### Finding a wanted change in volume per atom among point defects in crystals that contain platinum

Using r2SCAN+D3(BJ) in the unnamed code, I calculate the change in volume per atom of one candidate at a time until one of 12 point defects in crystals that contain platinum reaches 2.30 %, within 0.20 %.

From earlier calculations I already know the distance to the site's neighbours of each candidate:

| candidate | crystal structure | defect | mean distance to neighbours (Å) |
|---|---|---|---|
| PdPt5Se12 | C2/m | Br-doped, cell of 36 atoms | 2.709 |
| PtTeSe | P3m1 | 25% P | 2.452 |
| Hf2PtS6 | P-3m1 | I-doped, cell of 36 atoms | 2.926 |
| Pt4Te7S | P3m1 | Se-doped, cell of 36 atoms | 2.556 |
| TiPt3Se7S | Pm | P-doped, cell of 24 atoms | 2.361 |
| PtTe2 | CdI2 type | I-doped, cell of 27 atoms | 2.853 |
| Zr3PtTe4S4 | Pm | As-doped, cell of 24 atoms | 2.635 |
| PtSnS4 | P-3m1 | 11.1% In, +2% biaxial strain in the (0001) plane | 2.621 |
| TiPt2SnSe8 | P3m1 | Ga-doped, cell of 48 atoms | 2.595 |
| Pt2TeSe2S | P3m1 | 11.1% Cl | 2.552 |
| PtTeS | P-3m1 | Sb-doped, cell of 24 atoms | 2.661 |
| PtSe2 | CdI2 type | Ge-doped, cell of 27 atoms | 2.549 |

Earlier results on point defects in crystals that contain platinum link a larger distance to the site's neighbours to a larger change in volume per atom in most cases, and I rely on that when picking candidates.

1. I start with Sb-doped PtTeS, whose change in volume per atom comes out as -0.62 %.
2. The value falls short of the target, so I move to I-doped PtTe2, whose distance to the site's neighbours of 2.853 Å is larger. The calculation gives 1.37 %.
3. That is too low, so I turn to a crystal with a larger distance to the site's neighbours: I-doped Hf2PtS6, whose distance to the site's neighbours is 2.926 Å. It gives 2.11 %.

This candidate is the one I wanted, found after three runs.